# Step by step: screening crystals with the rutile structure for their maximum zone-centre phonon frequency without LO shift

Which of 12 crystals with the rutile structure has a maximum zone-centre phonon frequency without LO shift of 627.11 cm⁻¹, within 20.00 cm⁻¹? We calculate the maximum zone-centre phonon frequency without LO shift with PBE in VASP, one candidate at a time.

Earlier calculations give the volume per atom for every candidate, as shown in the following table.

```json
[
  {"candidate": "CaCl2", "volume per atom (Å³)": 29.2},
  {"candidate": "SrCl2", "volume per atom (Å³)": 34.3},
  {"candidate": "GeO2", "volume per atom (Å³)": 9.8},
  {"candidate": "Ti2N", "volume per atom (Å³)": 12.4},
  {"candidate": "TiO2", "volume per atom (Å³)": 10.7},
  {"candidate": "HfO2", "volume per atom (Å³)": 12.7},
  {"candidate": "ZrO2", "volume per atom (Å³)": 13.1},
  {"candidate": "FeCl2", "volume per atom (Å³)": 21.0},
  {"candidate": "RuSn2", "volume per atom (Å³)": 24.4},
  {"candidate": "CeO2", "volume per atom (Å³)": 16.0},
  {"candidate": "IrO2", "volume per atom (Å³)": 10.9},
  {"candidate": "SiO2", "volume per atom (Å³)": 8.0}
]
```

Earlier results tell us something helpful about crystals with the rutile structure: those with a larger volume per atom mostly have a lower maximum zone-centre phonon frequency without LO shift. We let this guide the search.

The first candidate is TiO2, and its maximum zone-centre phonon frequency without LO shift comes out as 769.51 cm⁻¹. The result is above the target. Following the rule of thumb, we move to a larger volume per atom and choose CeO2 (16.0 Å³), which gives 617.43 cm⁻¹. This is within the tolerance of the target, so this crystal is the one we were looking for.